Finding the strain along [110] under uniaxial stress that gives SiC (zinc blende) a chosen band gap

The question here is at which strain along [110] under uniaxial stress the band gap of SiC (zinc blende) reaches 2.084 eV, within 0.020 eV. We answer it with calculations using G0W0@PBE in VASP. The structures used here are not relaxed with the same method. They were relaxed earlier with PBEsol. Calculations are available only at the following settings: -2.4, -1.6, -0.8 and 0 %.

The first run, at 0 %, gives 2.224 eV. With the first run at the edge of the range and its value too high, there is just one direction left. We continue with −1.6 % and obtain 2.053 eV. With the target somewhere between the results at −1.6 % and 0 %, the next run goes to −0.8 % and gives 2.141 eV. No setting reaches the target. The neighbouring settings −1.6 % and −0.8 % give results on either side of 2.084 eV, but neither is within the tolerance. The closer one is −1.6 %, with 2.053 eV. A straight line between the two results reaches 2.084 eV at about −1.32 %.